### Finding the thickness of a film with (001) faces that gives Tc (fcc) a chosen work function

We want to find the thickness of a film with (001) faces at which Tc (fcc) has a work function of 4.506 eV, with a tolerance of 0.010 eV. To do this, we run PBE calculations in VASP 6.6.1 at several settings. The available settings are 3.9, 7.7, 11.6 and 15.5 Å. Any answer therefore has to be one of these values.

We begin at 3.9 Å and obtain 4.173 eV. With the starting setting at one extreme and its result too low, the remaining options all lay in one direction. Following that direction, 11.6 Å was run next and gave 4.479 eV. The last step went the right way, but not far enough, so we go further, to 15.5 Å. This gives 4.504 eV. This meets the target within the tolerance, and the search stops here. All together, three runs were made.